For AlNiCu2 (P2/m), the biaxial strain in the (001) plane was sought at which the strain normal to the plane equalled 0.73 % to within 0.07 %. The strain normal to the plane was calculated with PBE using VASP 6.6.1. Only the settings -1, -0.5, +0.5 and +1 % were accessible to the calculations.

The search began at +1 %, where the result was −0.68 %. The current value was too low, and because a crystal that is stretched in a plane usually gets thinner across it, the search turned to the side this implied. At +0.5 % the result was −0.34 %. A linear estimate put the target at approximately −1.07 %. The closest setting that could be used was −1 %, where the result was 0.69 %. As this was within the tolerance, the search stopped at that point.